Which of 10 films with (100) faces has an ionisation energy of 4.27 eV, within a tolerance of 0.09 eV? To answer this, the ionisation energy is computed for each candidate in turn with HSE06 in the unnamed code. Structural relaxation preceded these calculations and was performed with r2SCAN. Previous calculations have established the band gap of each candidate, and these values are summarized in the table.

| candidate | crystal structure | film | band gap (eV) |
|---|---|---|---|
| Cu2GeTeS2(100) | Imm2 | 3.9 Å | 1.4 |
| FeAsSe(100) | P2_1/c | 10.7 Å | 1.0 |
| Mg4NiO5(100) | C2/m | 17.1 Å | 0.5 |
| Ag2S3(100) | Fdd2 | 12.0 Å | 2.0 |
| ZnHg2TeS2(100) | Imm2 | 8.6 Å | 2.0 |
| Cu2GeS3(100) | Imm2 | 7.5 Å | 1.0 |
| ZrTiO4(100) | Pmma | 7.8 Å | 4.0 |
| La2SbTe3(100) | P4/nmm | 8.8 Å | 0.6 |
| Li2MgZrO4(100) | I-4m2 | 4.2 Å | 5.1 |
| Sc2GaN3(100) | Cmc2_1 | 16.1 Å | 1.9 |

In films with (100) faces, a larger band gap has usually been associated with a higher ionisation energy. This observation, limited to films with (100) faces, guides the order in which candidates are examined. The first candidate is Ag2S3(100), and its ionisation energy comes out at 6.06 eV. This result is too high, so a crystal with a smaller band gap is taken next: Mg4NiO5(100), whose band gap is 0.5 eV. It gives 4.08 eV. The last two results, taken along a straight line, suggest a band gap near 0.6 eV. Among those not yet calculated, La2SbTe3(100) comes closest at 0.6 eV. Its result is 4.92 eV. The search ended without a match. The results obtained and the rule that guided the search indicate that the sought crystal would have a band gap between 0.5 eV and 0.6 eV, yet none of the remaining candidates falls within that range. The closest result was that of Mg4NiO5(100), at 4.08 eV.